At which biaxial strain in the (010) plane does the mean nearest-neighbour distance of Ni2Pd2Si3Ge (Pm) come to 2.3576 Å, within 0.0004 Å? This is determined below with r2SCAN in VASP 6.6.1. The settings considered here are restricted to -0.75, 0, +0.75 and +1.5 %.

The search is begun at +1.5 %, where 2.3660 Å is found. It is known that stretching a crystal usually moves its atoms apart. With the current value too high, the calculation was therefore repeated at +0.75 %, which yielded 2.3649 Å.

Although the value moved toward the target, it did not reach it, and the search is continued at 0 %, which gives 2.3617 Å. A straight line through the last two runs reaches the target at about -0.96 %. The nearest available setting, -0.75 %, gives 2.3577 Å. The target of 2.3576 Å is thus reached at -0.75 %, with 2.3577 Å.

The calculations are summarised below in the order of their execution.

| strain (%) | mean nearest-neighbour distance (Å) |
|---|---|
| 1.5 | 2.3660 |
| 0.75 | 2.3649 |
| 0 | 2.3617 |
| -0.75 | 2.3577 |